The maximum zone-centre phonon frequency without LO shift we want: a search through crystals that contain niobium

Among 12 crystals that contain niobium, I look for one with a maximum zone-centre phonon frequency without LO shift of 655.58 cm⁻¹, within 20.00 cm⁻¹, calculating one candidate at a time with PET-OMat-S in UPET. The volume per atom of each candidate is known from earlier calculations and appears in the table below.

```
candidate,volume per atom (Å³)
ZrNbCN (P3m1),11.806
TaNb6N7 (R-3),11.058
Nb3W5 (R32),17.268
TiNb2Al9 (C2/m),15.979
TaNbMoC2 (R3m),12.548
TiNbAl2Ru4 (P4/mmm),14.490
NbFeP (half-Heusler),14.434
TaNbGeO6 (P4_2nm),12.777
Ti3NbCo12 (Cmmm),11.594
TiNb5Ru7W (Amm2),15.856
Nb4Bi2SbAs (Pc),21.632
NbAlCu2 (P4/mmm),14.076
```

The choice follows a trend from earlier results for crystals that contain niobium: a larger volume per atom mostly comes with a lower maximum zone-centre phonon frequency without LO shift.

My first calculation is for TiNb2Al9 and gives 374.68 cm⁻¹.

The result falls short, so a crystal with a smaller volume per atom comes next. For ZrNbCN (11.806 Å³) I get 683.98 cm⁻¹.

From the last two results, a straight line gives about 12.189 Å³ for the volume per atom. I take TaNbMoC2 (12.548 Å³), the nearest candidate left, and get 627.76 cm⁻¹.

The search stops here. Going by the results and the rule that guides the search, the crystal we want has a volume per atom from 11.806 Å³ to 12.548 Å³. No remaining candidate falls there, and the nearest value I find is 627.76 cm⁻¹, for TaNbMoC2.